At which share of Sn replaced by Pb does the volume per atom of Si8GeSn3 (Cm) come to 24.0 Å³, within 0.1 Å³? We find out with PBEsol in VASP. Our data set gives results at 0, 33.3, 66.7 and 100 % only.

We start at 0 %. The result is 23.4 Å³. With the first run placed at the extreme end of the range and its result too low, the search could only move in one direction. 33.3 % was therefore tried next, giving 23.7 Å³.

The linear estimate from the last two runs is about 67 %. The nearest setting we can use is 66.7 %. The result is 24.0 Å³. This is close enough. We end the search here.